### Formation energy across crystals that contain indium: searching for a target value

To find which of 13 crystals that contain indium has a formation energy of −0.3498 eV/atom within 0.0600 eV/atom, I calculated the formation energy for one candidate at a time with LDA in VASP 6.6.1. From earlier calculations we already know the mean nearest-neighbour distance of each candidate:

| candidate | structure | mean nearest-neighbour distance (Å) |
|---|---|---|
| LuInN2 | P3m1 | 2.15 |
| GaInSb2 | R3m | 2.67 |
| InCdS2Cl | P2/m | 2.53 |
| ScInO3 | P3m1 | 2.10 |
| In2CdGeO6 | P-6m2 | 1.98 |
| Ti3InN4 | Pm-3m | 2.15 |
| Sc2Ga2InN5 | R-3m | 2.17 |
| Li2InCl5 | I4/m | 2.35 |
| InAgSe2 | P-4m2 | 2.57 |
| LiInTeO | Pmm2 | 2.25 |
| In2Cu3Ag3 | Pm | 2.68 |
| Al2InBAs4 | R3m | 2.32 |
| In2CuAsSe2 | I-4m2 | 2.49 |

Looking at earlier results for crystals that contain indium, the ones with a larger mean nearest-neighbour distance mostly show a higher formation energy, so the mean nearest-neighbour distance serves as a guide in the choice.

The first candidate is LiInTeO, and its formation energy comes out at −1.0680 eV/atom. The result is below the target, so I moved to a crystal with a larger mean nearest-neighbour distance, namely In2CuAsSe2 (2.49 Å). That gives −0.3279 eV/atom. So this crystal is the one, found after two runs.